At which biaxial strain in the (0001) plane does the strain normal to the plane of Sc3In2N5 (R-3m) reach -0.48 %, within 0.09 %? Calculations with MACE-MPA-0+D3(BJ) in MACE answer this. The available settings are limited to -1.5, -0.75, +0.75 and +1.5 %.

A first calculation at +1.5 % yields -0.85 %. It is known that a crystal that is stretched in a plane usually gets thinner across it. The value so far being too low, +0.75 % was chosen next and gave -0.43 %. The target of -0.48 % is met within the tolerance, and the search is complete. By interpolation, the value of exactly -0.48 % corresponds to about +0.839 %.